Looking through crystals of four elements for the target formation energy

We go through 10 crystals of four elements one at a time, computing the formation energy with PBEsol in VASP 6.6.1, until one lands within 0.1000 eV/atom of -1.0888 eV/atom.

For each candidate, the volume per atom is already known from earlier calculations. The table collects these values.

```
candidate	volume per atom (Å³)
Ni2PdRu2Si10 (R3m)	14.27
VTlAgF6 (F-43m)	16.89
ZrHfSi2O8 (I-4m2)	10.81
V2GePbO6 (Fm-3m)	11.02
Mg4TiSnO8 (F-43m)	10.90
Nb4Co4Si3Ge (P-43m)	14.55
YCuSO (R3m)	15.77
GaCd4CuO6 (P2/m)	12.10
HfTiW2Mo2 (Imm2)	17.21
Lu2ScAlO6 (R3)	11.48
```

Earlier results for crystals of four elements show that those with a larger volume per atom mostly have a higher formation energy. This guides the choice of candidates.

1. Mg4TiSnO8 goes first, with a formation energy of -2.6717 eV/atom.
2. Too low. We pick Ni2PdRu2Si10 with a larger volume per atom of 14.27 Å³ and obtain -0.3925 eV/atom.
3. Above target, so a smaller volume per atom is next: GaCd4CuO6 (12.10 Å³) gives -1.0560 eV/atom.

This crystal fits -1.0888 eV/atom, so the search closes after three runs.